The aim was to find the pressure at which the lattice parameter c of CaC2 (I4/mmm) came to 6.3262 Å, within 0.0200 Å. The runs used r2SCAN+D3(BJ) in GPAW 26.7.0. Only a fixed set of settings was available for the simulations: 0, 5, 10, 15 and 20 GPa.

A first calculation at 20 GPa yielded 6.0949 Å. With the current value too low, the search drew on a basic fact: pressure usually shortens the lattice parameters. Following it, the next run was made at 15 GPa and gave 6.1516 Å. A straight line through the last two runs reached the target at about −0.4 GPa. The nearest available setting was 0 GPa, which gave 6.3813 Å. A linear estimate from the last two runs put the target near 3.6 GPa, so the run was made at 5 GPa, the closest setting available. It gave 6.2908 Å. In the end the target of 6.3262 Å was bracketed but not met. The results for the neighbouring settings 0 GPa and 5 GPa both fell outside the tolerance, with 5 GPa nearer at 6.2908 Å. Joining them with a straight line gave an estimate of about 3.0 GPa for the point where the target would be reached.